Here 13 crystals that contain tin are searched for a band gap of 0.332 eV, within 0.080 eV. PBEsol runs in GPAW 26.7.0 take them one after another.

Earlier calculations give the formation energy of each candidate:

| candidate | formation energy (eV/atom) |
|---|---|
| Si2SnPbS6 (R3) | −0.412 |
| CdSnS3 (R32) | −0.450 |
| ScAgSn (P-62m) | −0.539 |
| Au2Sn (I4/mmm) | −0.131 |
| Ti2Si3Sn2C3 (P3m1) | 0.318 |
| Zn3CdSn2O8 (Imm2) | −1.523 |
| Na6ZnSn2 (C2/m) | −0.159 |
| SnO2 (P6_322) | −1.310 |
| Zn2SnS3 (P3m1) | −0.574 |
| Si4GeSn (C222) | 0.087 |
| Cs2SnPbBr5Cl (Amm2) | −1.407 |
| Zr2SnPbO6 (R3m) | −2.544 |
| MnIn2SnTe4 (I-42m) | −0.090 |

Among crystals that contain tin, those with a higher formation energy mostly have a smaller band gap, according to earlier results. The choice follows that.

A first run on Ti2Si3Sn2C3 returns a band gap of 0.000 eV. Too low. A crystal with a lower formation energy comes next: Si4GeSn, at 0.087 eV/atom. It gives 0.282 eV. That matches 0.332 eV within the tolerance, so this is the crystal.